Which of these 13 crystals of space group R32 reaches a formation energy of -3.1138 eV/atom, to within 0.1000 eV/atom? Candidates were calculated one by one, r2SCAN in VASP.

Known beforehand for each candidate is its mean atomic mass:

```json
[
  {"candidate": "Ag3BO3", "mean atomic mass (u)": 54.6},
  {"candidate": "Ru5Mo3", "mean atomic mass (u)": 99.2},
  {"candidate": "W5Mo3", "mean atomic mass (u)": 150.9},
  {"candidate": "Ba3Al3Si2Ge", "mean atomic mass (u)": 69.1},
  {"candidate": "SrTiAl2O6", "mean atomic mass (u)": 28.5},
  {"candidate": "CaAl2SnO6", "mean atomic mass (u)": 30.9},
  {"candidate": "Cr3Mo3Si2", "mean atomic mass (u)": 62.5},
  {"candidate": "ScGa3O6", "mean atomic mass (u)": 35.0},
  {"candidate": "In5Au6Bi", "mean atomic mass (u)": 163.7},
  {"candidate": "CsBe2BO3F2", "mean atomic mass (u)": 27.5},
  {"candidate": "SrTiGa2O6", "mean atomic mass (u)": 37.1},
  {"candidate": "Mo3AsP2", "mean atomic mass (u)": 70.8},
  {"candidate": "Ag5Sn", "mean atomic mass (u)": 109.7}
]
```

Previous results for crystals of space group R32 say that a higher mean atomic mass mostly means a higher formation energy, at least within this group. The search relies on that.

Ru5Mo3 first: 0.1211 eV/atom. Too high. Moving to a lower mean atomic mass, I ran CsBe2BO3F2 (mean atomic mass 27.5 u) and got -3.0686 eV/atom. This crystal meets the target within the tolerance. Total: two runs.